Biaxial strain in the (110) plane and the volume per atom of NiSi3P4 (I-42m)

The search described here concerns the biaxial strain in the (110) plane at which the volume per atom of NiSi3P4 (I-42m) attains 17.245 Å³, allowing a deviation of 0.020 Å³. It relies on calculations with SevenNet-l3i5+D3(BJ), run in SevenNet 0.13.0. Results can be obtained at -0.75, 0, +0.75 and +1.5 %, and at no other settings.

An initial calculation at 0 % yields 17.119 Å³.
The result so far is too low. The relation that stretching a crystal usually gives it more volume determines the side on which the search continues, and the calculation at +0.75 % yields 17.205 Å³.
The last run approached the target but did not reach it. Continuing in the same direction, a calculation at +1.5 % returns 17.297 Å³.
Between the neighbouring settings +0.75 % and +1.5 % the computed value passes through the target of 17.245 Å³, but neither calculation comes within the tolerance. The best available result is that of +0.75 %, at 17.205 Å³, while a linear estimate between the two places the target near +1.08 %.